The task is to find the strain along [010] under uniaxial stress that gives SiGe5N8 (Pm) a minimum direct gap of 2.219 eV within 0.005 eV. Each run is a PBE calculation in CP2K 2026.2. We can run the calculations at 0, +0.8, +1.6 and +2.4 % and at no other setting.

At 0 %, the first calculation gives 2.327 eV. The opening run was at the limit of the settings and gave too high a value. All other settings are therefore on the same side, and +1.6 % came next. It returned 2.263 eV. Linearly, the last two runs point to about +2.70 %. The nearest setting is +2.4 %, and the calculation there gives 2.220 eV. That result is within the tolerance of the target, which ends the search.